**Screening of crystals that contain germanium for a target value of effective hole mass**

For 12 crystals that contain germanium, the task is to find one whose effective hole mass equals 0.140 mₑ within 0.020 mₑ, by calculating the effective hole mass of single candidates in GPAW 26.7.0 with PBEsol. These calculations start from structures relaxed with a different method, rev-vdW-DF2.

Values of band gap from earlier calculations are given for all candidates in the following table.

| candidate | band gap (eV) |
|---|---|
| Sc4GeTe7 (P-3m1) | 0.4 |
| GeBi3SbS7 (P3m1) | 0.5 |
| GeBi3SbTe7 (P3m1) | 0.3 |
| Ge3SnSe2S2 (Pm) | 0.7 |
| GeSnS2 (Cc) | 1.0 |
| GeSnSeS (Pm) | 0.7 |
| ScGeSb3Te7 (P3m1) | 0.4 |
| Ge2BiSbTe5 (P3m1) | 0.4 |
| ScGe2SbTe5 (P3m1) | 0.4 |
| Ge3SnSe3S (Pm) | 0.6 |
| Ge2SeS (Pmn2_1) | 0.7 |
| Ge7SnSe6S2 (Pm) | 0.6 |

For crystals that contain germanium, earlier results indicate that the effective hole mass is mostly larger where the band gap is larger. The candidates are chosen on this basis.

Ge3SnSe3S was calculated first and yielded 0.300 mₑ. Since the value was above the target, ScGeSb3Te7 was tried next, with a smaller band gap of 0.4 eV. The result was 0.133 mₑ. The value falls within the tolerance, so the search was stopped at this crystal.